Target: a band gap of 0.194 eV for SiGeSn2Se8 (single layer), within 0.004 eV. The setting varied is biaxial strain in its plane, and the band gap is calculated with PBE using VASP. Runs are available only at 0, +1.2, +2.4 and +4.8 %.

Run 1 was made at 0 % and gave 0.170 eV. Too low at the extreme setting means every candidate left lies on one side of it. The next run uses +1.2 % and returns 0.195 eV. Since this is within tolerance, the search ends after two runs. An exact value of 0.194 eV would correspond to roughly +1.15 %, interpolated between runs.